# Which of the crystals that contain germanium has the wanted band gap

The question was which of 13 crystals that contain germanium had a band gap of 0.673 eV, within 0.100 eV. I calculated the band gap for one candidate at a time with WC in FLEUR MaX-R8.1. The crystal structures had been relaxed with HSE06 before these calculations.

For every candidate the mean atomic mass was already available, as listed below.

| candidate | mean atomic mass (u) |
|---|---|
| Mg2SiGeO6 (C2/m) | 24.53 |
| Ge4Te3Se (Pm) | 94.04 |
| BeGeP2 (I-42d) | 35.90 |
| MgBeGe2P4 (I-4) | 37.81 |
| Al2GeSe (I-42d) | 51.39 |
| GeS2 (I-42d) | 45.58 |
| Ca2GeO4 (I4/mmm) | 30.97 |
| La2MgGeO6 (R-3) | 47.07 |
| SiGe (P3m1) | 50.36 |
| BeGeN2 (I-42d) | 27.41 |
| GeO2 (Pbcn) | 34.88 |
| SiGeSn2O8 (I-4m2) | 38.84 |
| CdGeP2 (I-42d) | 61.75 |

Earlier results for crystals that contain germanium showed that those with a higher mean atomic mass mostly had a smaller band gap, so I used that to guide the choice.

1. First I calculated BeGeN2. Its band gap was 3.169 eV.
2. Since the value was too high, I went for CdGeP2, with a higher mean atomic mass of 61.75 u. It came out at 0.717 eV.

With this crystal inside the tolerance, the search was complete after two runs.